Starting from 11 crystals that contain titanium, candidates were calculated one by one with SevenNet-l3i5 in SevenNet 0.13.0 to find one with a Debye temperature of 519.76 K, within 7.00 K.

The mean atomic mass was available for all candidates before the search and is shown in the following table.

```
candidate           structure  mean atomic mass (u)
Ba3Ti2SnO9               Cmm2                 51.36
Ti3V3Si2C4               P3m1                 33.39
Mg2TiGeO6                  R3                 26.51
Hf2TiNb2C5                R3m                 65.07
Mg2TiSiO6                  Cm                 22.06
Ca2TiTeO6                C2/m                 35.16
TiAl2W3C2                P3m1                 84.67
Hf4TiCN4                  R3m                 82.99
TiMoN2                   Pmm2                 42.96
MgTiO3       cubic perovskite                 24.03
ZrHfTi2N4O2                P1                 45.35
```

In earlier results for crystals that contain titanium, those with a higher mean atomic mass mostly had a lower Debye temperature, and this trend guided the search.

1. First, TiAl2W3C2 was calculated, giving 346.42 K.
2. Since the value was too low, ZrHfTi2N4O2 was calculated next, as its mean atomic mass of 45.35 u was lower. The result was 518.79 K.

With this, the crystal matching 519.76 K had been found, after two runs.